Calculations with revPBE in SIESTA show at which strain along [010] under uniaxial stress the effective hole mass of TaNbV2O10 (Pm) comes to 2.798 mₑ, within 0.040 mₑ. The crystal structures had been relaxed with PBE before these calculations. Only the settings -2, -1, 0, +1 and +2 % are available for runs.

The first run, at −1 %, gives 2.692 mₑ. The result falls short of the target. We need a second point to find the direction. At 0 % we get 2.581 mₑ. By a linear estimate from the last two runs, the target lies near −2.0 %. The closest setting is −2 %. Its result is 2.869 mₑ. No setting meets the target of 2.798 mₑ. It falls between the results for −2 % and −1 %, which are neighbours. Both miss the tolerance. −2 % comes closest, at 2.869 mₑ. Linear interpolation places the target near −1.6 %.

Each run is listed in the table below, in sequence.

\begin{tabular}{lr}
\hline
strain (\%) & hole mass (mₑ) \\
\hline
-1 & 2.692 \\
0 & 2.581 \\
-2 & 2.869 \\
\hline
\end{tabular}